Calculations with MACE-MPA-0 in MACE are used to find which of 11 crystals that contain calcium has a formation energy of −1.32 eV/atom to within 0.10 eV/atom, treating one candidate at a time. The following table gives, for each candidate, the volume per atom taken from earlier calculations.

| candidate | structure | volume per atom (Å³) |
|---|---|---|
| Ca2RhO4 | Cmce | 12.8 |
| Ca3Zr2HfO9 | P-3m1 | 14.4 |
| BaCaO2 | P-6m2 | 17.8 |
| CaHfPd4P4 | C2/m | 16.3 |
| CaMg3 | Fm-3m | 25.8 |
| CsCa4AsO3 | P-6m2 | 26.2 |
| CaZn2CdO4 | Amm2 | 15.4 |
| Ca2SiO4 | P6_3mc | 14.4 |
| Ca2SnPbO6 | P4/mmm | 14.4 |
| CaIr2 | cubic Laves | 18.2 |
| Ca2SiO4 | P-3m1 | 13.4 |

The choice of the next candidate is guided by earlier results for crystals that contain calcium, in which a larger volume per atom is mostly accompanied by a higher formation energy.

1. The first crystal taken up is CaIr2, and its formation energy is found to be −0.46 eV/atom.
2. Since the value exceeds the target, the next candidate should have a smaller volume per atom. The calculation for Ca3Zr2HfO9, whose volume per atom is 14.4 Å³, gives −3.29 eV/atom.
3. A linear estimate through the last two points indicates a volume per atom of about 17.0 Å³ for the target. The remaining candidate nearest to this is CaHfPd4P4, at 16.3 Å³, which gives −0.72 eV/atom.
4. From the last two results, a straight line gives a volume per atom of about 15.9 Å³ as the estimate for the target. The candidate closest to it among those remaining is CaZn2CdO4 (15.4 Å³), for which the calculation gives −1.77 eV/atom.

The search is concluded without a match. On the basis of the results so far and the rule guiding the search, the desired crystal should have a volume per atom between 15.4 Å³ and 16.3 Å³, yet none of the untried candidates falls within that interval. The closest result was that of CaZn2CdO4, at −1.77 eV/atom.